# Determination of the pressure at which GaCo (CsCl type) reaches a target Fermi velocity

Objective: find the pressure at which the Fermi velocity of GaCo (CsCl type) reaches 2.869 ×10⁵ m/s within 0.010 ×10⁵ m/s. Each run is an r2SCAN+SOC calculation in the unnamed code. Runs are available only at the following settings: 0, 5, 10, 15 and 20 GPa.

The first run is made at 0 GPa and gives 2.647 ×10⁵ m/s.

The initial run, at the outermost available setting, gave a value that is too low. One side of the range is left. 10 GPa is tried next and yields 2.797 ×10⁵ m/s.

A straight line through the last two runs reaches the target at about 14.8 GPa. The nearest available setting is 15 GPa, which gives 2.868 ×10⁵ m/s.

This meets the target within the tolerance, which concludes the search.